# Strain along [1-100] under uniaxial stress needed for a chosen volume per atom in WMoTe2S2 (P-6m2)

We look for the strain along [1-100] under uniaxial stress at which WMoTe2S2 (P-6m2) has a volume per atom of 21.743 Å³, within 0.030 Å³. The runs use rVV10 in VASP 6.6.1. The search is limited to -4.5, -3, -1.5 and 0 %. Runs at other settings are not possible.

First run: 0 %, giving 22.302 Å³.
So far the result is too high. We know that stretching a crystal usually gives it more volume. This points to -3 %, which gives 21.924 Å³.
A linear estimate from the last two runs points to about -4.4 %. We run the nearest setting, -4.5 %, and get 21.756 Å³.
This lies within the tolerance of the target. The search took three runs.